At which biaxial strain in the (0001) plane does the volume per atom of Cd2TeS (P3m1) reach 30.52 Å³, within 0.07 Å³? Calculations with PBEsol in GPAW 26.7.0 answer this. Calculations are available only at the following settings: 0, +1.5, +3 and +4.5 %.

A first calculation at 0 % yields 29.02 Å³. So far the result is too low. It is known that stretching a crystal usually gives it more volume. The search therefore continues with +3 % and obtains 30.01 Å³. The last two runs, joined by a straight line, point to about +4.5 %. The run at +4.5 %, the nearest setting, gives 30.50 Å³. The result is close enough to the target of 30.52 Å³, and the search stops here.